Question: at which pressure does Li2La2Ti3O10 (I4/mmm) reach a mean nearest-neighbour distance of 1.9317 Å, to within 0.0020 Å? The answer comes from PBEsol calculations run in Quantum ESPRESSO 7.5. The available runs cover 0, 4, 8, 12 and 16 GPa, and nothing in between or beyond.

Starting at 0 GPa, we get 1.9754 Å. So far the result is too high. We know that pressure usually brings the atoms closer together, so the search moves to 4 GPa. That run gives 1.9612 Å. The last two points, joined by a straight line, hit the target at about 12.3 GPa. At 12 GPa, the nearest setting on offer, the result is 1.9390 Å. Drawing a straight line through the last two results puts the target near 14.6 GPa. The nearest setting we can use is 16 GPa, with a result of 1.9308 Å. That counts as a match for the target, and the search ends here after four runs.